The question was at which strain along [100] under uniaxial stress the mean nearest-neighbour distance of OsSb2 (Pnnm) comes to 2.618 Å, within 0.001 Å. I answered it by calculations with PBEsol in VASP. Runs are possible only at the following settings: -2, -1, 0, +1 and +2 %.

The starting point was +1 %, where the result was 2.625 Å.
With the result too high, I relied on the fact that stretching a crystal usually moves its atoms apart. That points towards 0 %, which gave 2.622 Å.
A linear estimate from the last two runs places the target at about -1.3 %. I ran the nearest available setting, -1 %, and obtained 2.620 Å.
The last two runs, joined by a straight line, suggest about -2.0 %. At -2 %, the nearest setting available, the result was 2.618 Å.
As this is within the tolerance, no further runs were needed. The search took four runs in total.